# Selecting among crystals of space group Pm-3m a crystal with a chosen density

The task is to find, among 10 crystals of space group Pm-3m, a crystal whose density is 8.9 g/cm³, allowing a deviation of 0.2 g/cm³. We calculate the candidates one after another with RPBE in VASP. We already know the mean atomic mass of all candidates. It is listed below.

\begin{tabular}{lr}
\hline
candidate & mean atomic mass (u) \\
\hline
Ni & 58.69 \\
As & 74.92 \\
Se & 78.97 \\
Rh & 102.91 \\
Hf & 178.49 \\
Mo & 95.95 \\
Sr3SnO & 79.51 \\
Sb & 121.76 \\
Ru & 101.07 \\
W & 183.84 \\
\hline
\end{tabular}

Earlier results for crystals of space group Pm-3m show that those with a higher mean atomic mass mostly have a higher density. We use this trend to guide our choice.

The first candidate is As, with a calculated density of 6.0 g/cm³. The result falls short of the target. Following the rule of thumb, we move to a higher mean atomic mass and calculate Rh, whose mean atomic mass is 102.91 u. The result is 10.2 g/cm³. From a straight line through the last two results we estimate a mean atomic mass of about 94.25 u. The best match among the remaining crystals is Mo (95.95 u), for which we find 8.9 g/cm³. With this result we have found the crystal we were looking for, and no further candidates need to be examined.